Which of 12 crystals of space group Imm2 has a minimum direct gap of 1.517 eV, within 0.100 eV? The minimum direct gap is calculated with SCAN in GPAW 26.7.0, one candidate at a time. All geometries come from an earlier relaxation with PBE.

Known mean atomic mass of the candidates:

| candidate | mean atomic mass (u) |
|---|---|
| Al2GaAs2P | 51 |
| AlGa2Sb3 | 89 |
| AlGa2N3 | 35 |
| NaNO2 | 17 |
| Sc2GeTe3Se | 89 |
| Al3As2P | 44 |
| Ga3AsP2 | 58 |
| AlIn4P5 | 64 |
| AlGa2P3 | 43 |
| Na2Bi2SeS3 | 80 |
| AlGa2As3 | 65 |
| Ga4InAs5 | 77 |

Earlier results for crystals of space group Imm2 show that those with a higher mean atomic mass mostly have a smaller minimum direct gap. This guides the choice of candidate.

1. AlGa2Sb3 comes first. Its minimum direct gap is 0.265 eV.
2. Since the value is too low, Ga3AsP2 is tried next for its lower mean atomic mass of 58 u. It gives 1.459 eV.

The result lies within the tolerance, so this is the crystal being sought.